**Searching among crystals of space group I4/mcm for a chosen density**

Which of 13 crystals of space group I4/mcm reaches a density of 5.4 g/cm³, within 0.1 g/cm³? To answer this, I computed the density of one candidate at a time with LDA in SIESTA.

The following table lists the mean atomic mass, already known for every candidate.

| candidate | mean atomic mass (u) |
|---|---|
| MgZrO3 | 33 |
| ScAlO3 | 24 |
| SrHfO3 | 63 |
| PbSe2 | 122 |
| Ta2Ni | 140 |
| ScGaO3 | 33 |
| GaTe | 99 |
| InTe | 121 |
| MgTiO3 | 24 |
| ScInO3 | 42 |
| SrSnO3 | 51 |
| KInTe2 | 102 |
| SrBiNO2 | 69 |

The choice of candidates was guided by earlier results for crystals of space group I4/mcm, in which a higher mean atomic mass was mostly accompanied by a higher density.

The first candidate was PbSe2, for which I obtained a density of 7.7 g/cm³.

With the result too high, I selected KInTe2, which has a lower mean atomic mass of 102 u. It yielded 5.4 g/cm³.

This matches the target of 5.4 g/cm³ within the tolerance, so the search ended here after two runs.